This workflow searches for the pressure that brings the density of CdPbTeS (P4/mmm) to 7.393 g/cm³ (tolerance 0.010 g/cm³). Each run is a PBEsol calculation in SIESTA. Only the settings 0, 0.5, 1 and 2 GPa are available for runs in this workflow.

The first run, at 0.5 GPa, gives 7.331 g/cm³. At this point the result is too low. It is known that pressure raises the density, so the search moves to 1 GPa, obtaining 7.395 g/cm³.

The result is close enough to 7.393 g/cm³, and the search stops here after two runs. An interpolation between the runs puts the exact target of 7.393 g/cm³ at roughly 0.984 GPa.